The task is to find which of 12 crystals that contain nickel has a volume per atom of 12.07 Å³, within 0.10 Å³. For this, the volume per atom of one candidate after another is calculated with PBEsol, using VASP.

For all candidates, the mean atomic mass is known in advance. It is given in the table below.

```
candidate          mean atomic mass (u)
Ni4CuAgSn2 (R-3m)                    80
ZrNi5 (F-43m)                        64
CrNiB8 (P2/m)                        20
NiCu2Sn (Amm2)                       76
MnNi9Pt2 (P4/mmm)                    81
NiPtGe (Pm)                         109
Fe4Ni3Pt (C2/m)                      74
NiPd5Si3 (Amm2)                      75
AlCoNi6 (P4/mmm)                     55
Fe3Ni8Pt (C2/m)                      69
NiRh2Ru (P3m1)                       91
MnNiAs2O6 (R3m)                      36
```

Earlier results for crystals that contain nickel show that those with a higher mean atomic mass mostly have a larger volume per atom. This is used to guide the choice of the next candidate.

The calculation is first made for NiPd5Si3, giving 13.47 Å³.

This result is too high, so a crystal with a lower mean atomic mass is chosen next: ZrNi5, whose mean atomic mass is 64 u. It gives 12.02 Å³.

With this crystal the target is reached, so no further candidates need to be calculated.